## Electron affinity across films that contain selenium

I used PBE+D3(BJ) in GPAW to find which of 10 films that contain selenium reaches an electron affinity of 4.2 eV. The tolerance was 0.1 eV, and each run covered one candidate. I took structures that had already been relaxed with PBE. Here is the band gap of each candidate, taken from earlier calculations.

| candidate | crystal structure | film | band gap (eV) |
|---|---|---|---|
| HgCdSe2(11-20) | P3m1 | 8.8 Å | 1.1 |
| BeSe(11-20) | – | 11 Å, Se at the surface | 3.1 |
| SnSe2(110) | I-42d | 22.3 Å | 1.1 |
| Be3Se2O(11-20) | – | 11 Å, O at the surface | 3.2 |
| Sb4Te3Se3(010) | C2/m | 4.2 Å | 1.5 |
| BiSbSe3(100) | Pnma | 5.8 Å | 1.0 |
| Ge3SeO5(001) | – | 11 Å, Se at the surface | 1.2 |
| Zn2SeS(11-20) | P3m1 | 7.9 Å | 2.3 |
| Cd3TeSeS(11-20) | P3m1 | 8.8 Å | 1.4 |
| MgZn2SeS2(100) | I-4m2 | 4.0 Å | 2.9 |

The choice was guided by earlier results for films that contain selenium. In those, a larger band gap mostly came with a smaller electron affinity.

MgZn2SeS2(100) came first. Its electron affinity is 3.1 eV. That is too low. So the next candidate has a smaller band gap: Zn2SeS(11-20), at 2.3 eV. It gives 3.7 eV. This falls short. Sb4Te3Se3(010) has a smaller band gap, 1.5 eV, so I tried it next. It gives 3.4 eV. The rule of thumb doesn't hold for Sb4Te3Se3(010). Its result moved away from the target, so band gap is not the whole story. Since the value is below the target, BiSbSe3(100) is chosen next for its smaller band gap of 1.0 eV. It yields 4.2 eV. So this is the crystal that meets 4.2 eV.